### Screening crystals that contain cobalt for a given density

The aim is to find, among 13 crystals that contain cobalt, a crystal whose density is 7.1 g/cm³ to within 0.2 g/cm³. The density was computed with r2SCAN in VASP 6.6.1, one candidate at a time.

We list below the mean atomic mass of all candidates, which is known beforehand.

```
candidate    structure  mean atomic mass (u)
MnCo2        CdI2 type                  57.6
CsCo2As2        I4/mmm                  80.1
FeCoPt2        Heusler                 126.2
CoNi2Ru3Si3      I-4m2                  62.6
AlCo3C           Pm-3m                  43.2
TiAlCoPt          Pmmm                  82.2
CoNi2PtGe4          Pm                  82.7
FeCo2Pd         I4/mmm                  70.0
CoPdSbAs          Pmm2                  90.5
AlCoGe          P4/nmm                  52.8
AlCoNO          Pmc2_1                  29.0
Y2FeCo3B4         C222                  45.4
MnCoGe        P6_3/mmc                  62.2
```

Earlier results for crystals that contain cobalt show that those with a higher mean atomic mass mostly have a higher density. We use this to guide the choice of candidates. We started with CoNi2PtGe4, which gives 9.9 g/cm³. The value lies above the target. A crystal with a lower mean atomic mass is therefore next: MnCo2, whose mean atomic mass is 57.6 u. It gives 9.5 g/cm³. This is above the target, so we turned to AlCo3C, whose mean atomic mass of 43.2 u is lower. Its result is 7.1 g/cm³. This crystal therefore meets the requirement, and no further candidates need to be calculated.